The question is which share of P replaced by As gives Mg2PN3 (Cmc2_1) a maximum gap near the Fermi level of 3.65 eV, allowing a deviation of 0.02 eV. I answer it with VASP, at the optB86b-vdW level. Before these calculations I relaxed the crystal structures with a different method, HSE06. I can only run calculations at the following settings: 0, 8.33, 12.5 and 25 %.

At 12.5 % the result is 3.62 eV.

Too low. To find the direction I need a second point, and at 25 % I obtain 3.47 eV.

Drawing a straight line through the two latest results, I expect the target at roughly 10.0 %. The nearest setting I can use is 8.33 %. It gives 3.66 eV.

This is within the tolerance, so I stop here.